**Finding the share of La replaced by Sc that gives LaSiGe (I-4m2) a chosen density**

Suppose we need the density of LaSiGe (I-4m2) to be 5.093 g/cm³, within 0.070 g/cm³. We find the share of La replaced by Sc that achieves this by calculating with PBE in VASP at one setting after another. Runs were not possible at arbitrary settings. We could use 0, 25, 50, 75 and 100 % and no others.

Our first calculation is at 25 %. The result is 5.444 g/cm³. The value is too high so far. Since one result says nothing about the direction, we try a second setting, 75 %, and obtain 4.718 g/cm³. The last two runs define a straight line, and it meets the target at about 49 %. Since 50 % is the nearest setting we can use, we run there and find 5.073 g/cm³. This meets the target within the tolerance, and the search stops here. All together, three runs were made.